Search over uniaxial strain along x for a given volume per atom in MgH2 (CdI2 type)

Calculations with PBE+D3(BJ) in the unnamed code serve to determine the uniaxial strain along x at which MgH2 (CdI2 type) reaches a volume per atom of 9.99 Å³, within 0.04 Å³. Calculations can be carried out only at the following settings: -5.27, -0.59, 0 and +1.27 %.

A first run at 0 % yields 10.57 Å³. At this stage the value is too high. Given that stretching a crystal usually gives it more volume, −0.59 % is the setting to try next, and it gives 10.51 Å³. From a linear estimate through the last two runs, the target lies near −5.70 %. The run at −5.27 %, the closest available, gives 10.01 Å³. This meets the target of 9.99 Å³ within the tolerance, and no further runs are needed after three runs.